This search fixes the pressure for which CdCu4HgSn2Te8 (Amm2) reaches a lattice parameter c of 12.124 Å, give or take 0.020 Å. Calculations: PET-OMAD-S, UPET 0.3.1. The setup allows runs at 0, 2, 4 and 8 GPa and at no other settings.

Starting point 0 GPa. Result: 12.287 Å.

The value so far is too high. Since pressure usually shortens the lattice parameters, the next run moves to 2 GPa, which gives 12.133 Å. The result falls within the tolerance, and the search ends.